Locating the share of Ga replaced by Al at which Ga2In2SeS3 (single layer) attains a required effective electron mass

The aim here is to find the share of Ga replaced by Al for which Ga2In2SeS3 (single layer) has an effective electron mass of 0.266 mₑ, to within 0.010 mₑ. Calculations were carried out with VASP 6.6.1 at the PBEsol level. Runs are available at 0, 25, 50, 75 and 100 % and at no other settings.

We began at 0 %, which yields 0.209 mₑ. Since the first run was made at an extreme setting and the value obtained was too low, the remaining settings all lie on one side. Of these, 50 % is the next, and it gives 0.261 mₑ. As this falls within the tolerance, the search stops, having taken two runs in total.